## The biaxial strain in the (001) plane that gives BaSrTi2O6 (P4mm) a chosen volume per atom

The target is a volume per atom of 12.165 Å³ for BaSrTi2O6 (P4mm), within 0.020 Å³. The setting to vary is biaxial strain in the (001) plane. Each run uses PET-MAD-S 1.6+D3(BJ) in UPET 0.3.1. The settings at which a calculation may be performed are restricted to -0.8, 0, +0.8 and +1.6 %.

Start at 0 %. The result is 12.270 Å³. So far the result was too high. It is known that stretching a crystal usually gives it more volume. That pointed to −0.8 % as the next setting. The run gave 12.163 Å³. This is within the tolerance. The search ends here. An interpolation between the runs gives a setting of about −0.785 % for exactly 12.165 Å³.